Going through crystals of space group Pmm2 to match an effective electron mass

Which of 11 crystals of space group Pmm2 has an effective electron mass of 0.51 mₑ, within 0.02 mₑ? To find out, we run PBE calculations in GPAW 26.7.0, one candidate per run.

Earlier calculations have the minimum direct gap for all the candidates, listed below.

| candidate | minimum direct gap (eV) |
|---|---|
| YTlSeO | 1.38 |
| CsLaTeSe | 1.81 |
| BaSrZr2O6 | 3.52 |
| B4P3N | 0.70 |
| Al3AsP2 | 1.46 |
| CdHgPCl | 1.17 |
| Hf3SnO8 | 2.72 |
| Cd8Te6SeS | 0.46 |
| MgZn3S4 | 2.27 |
| Mg2HfTiO6 | 3.12 |
| Cs2Pb2I3Br3 | 1.62 |

We can lean on earlier results here. For crystals of space group Pmm2, a larger minimum direct gap mostly comes with a larger effective electron mass. First up is B4P3N, at 0.39 mₑ. The result lies below the target. The next candidate therefore has a larger minimum direct gap, namely YTlSeO at 1.38 eV, and gives 0.45 mₑ. A straight line through the last two results puts the target at a minimum direct gap of about 2.06 eV. Of the candidates left, MgZn3S4 is nearest, at 2.27 eV, and gives 0.19 mₑ. So MgZn3S4 is a step the wrong way, which tells us there's more to this than the minimum direct gap. With the value too low, BaSrZr2O6 comes next for its larger minimum direct gap of 3.52 eV, and it gives 0.61 mₑ. Drawing a straight line through these two points, the target falls near a minimum direct gap of 3.22 eV. Closest among the remaining crystals is Mg2HfTiO6 (3.12 eV), which gives 0.50 mₑ. Here we have it: this crystal is the one we wanted.